# Tuning the transverse strain of In5As2P3 (Cm) by strain along [010] under uniaxial stress

Which strain along [010] under uniaxial stress gives In5As2P3 (Cm) a transverse strain of −0.391 %, to within 0.070 %? Calculations with PET-OMAD-S in UPET are used to find out. Consider only -2.4, -1.2, +1.2 and +2.4 %, since runs at any other setting are not possible here.

The run at −2.4 % returns 0.665 %. The current result is too high. It is known that a crystal that is stretched in one direction usually shrinks across it. The search therefore moves to −1.2 %, which gives 0.329 %. A linear estimate based on the last two runs gives about +1.4 %. At +1.2 %, the nearest available setting, the result is −0.354 %. The value is accepted. In total, three runs were made.